**Finding the share of In replaced by Sn that gives In2SbP (R3m) a chosen density of states near the Fermi level**

At which share of In replaced by Sn does the density of states near the Fermi level of In2SbP (R3m) reach 0.31 states/eV per atom, within 0.01 states/eV per atom? Calculations with PBE in SIESTA 5.4.2 answer this. The structures were relaxed beforehand with PBEsol. Calculations are available only at 0, 7.14, 12.5 and 25 %.

The search starts at 7.14 %, which gives 0.11 states/eV per atom.

The result lies below the target, and one run cannot tell which way to move. Trying 0 % gives 0.06 states/eV per atom.

Since the last step went the wrong way, 25 %, on the other side, comes next and gives 0.31 states/eV per atom.

The search therefore ends, since the result is within the tolerance.